### Target volume per atom: a search over crystals that contain magnesium

Target: a volume per atom of 12.89 Å³, within 0.90 Å³, among 13 crystals that contain magnesium. Candidates are computed one by one using PBEsol in VASP.

Known values of the mean atomic mass for the candidates:

| candidate | mean atomic mass (u) |
|---|---|
| Mg2ZnAl2Si3N8 (Pm) | 22.8 |
| MgZnSiGeO6 (R3) | 28.6 |
| Mg2CdGe3O6 (Cm) | 39.6 |
| CaMgPb2P4 (I-4) | 75.3 |
| Cs2Mg2I3Br3 (Pm) | 93.5 |
| Mg3CdS4 (P-6m2) | 39.2 |
| Mg3Al2O6 (R3m) | 20.3 |
| MgCdCu2O4 (R3m) | 41.0 |
| Mg2CuO3 (Immm) | 26.7 |
| Mg2GaAgTe4 (I-42m) | 92.1 |
| MgGa6Fe6 (P6/mmm) | 59.8 |
| Mg3Si2GeAs6 (P31m) | 54.3 |
| MgSn2Bi2 (R-3m) | 135.9 |

Earlier results for crystals that contain magnesium show that those with a higher mean atomic mass mostly have a larger volume per atom, which guides the choice.

1. First up is CaMgPb2P4: 28.26 Å³.
2. Too high. Next is Mg3Al2O6, with the lower mean atomic mass of 20.3 u, giving 10.51 Å³.
3. A straight line through the last two results puts the target at a mean atomic mass of about 27.7 u. Closest among those left is MgZnSiGeO6 (28.6 u), which gives 9.38 Å³.
4. The result for MgZnSiGeO6 went against the expected trend, so factors besides the mean atomic mass matter. The search goes on. Since the value is too low, we pick MgCdCu2O4 with its higher mean atomic mass (41.0 u) and obtain 12.41 Å³.

After four runs, MgCdCu2O4 gives 12.41 Å³ and meets the target of 12.89 Å³.